Task: find the pressure that brings the density of Zn2Cd4TeS5 (P3m1) to 4.74 g/cm³ (tolerance 0.01 g/cm³). Method: PBE, program: VASP. The set of settings for which results can be obtained is limited to 0, 0.5, 1 and 2 GPa.

At 0 GPa, the first run yields 4.69 g/cm³. The value so far is too low. Since pressure raises the density, the next run uses 1 GPa. It gives 4.78 g/cm³. From the last two runs, a straight line puts the target near 0.56 GPa. Taking the closest setting, 0.5 GPa, gives 4.73 g/cm³. The tolerance is met, so no further run is needed.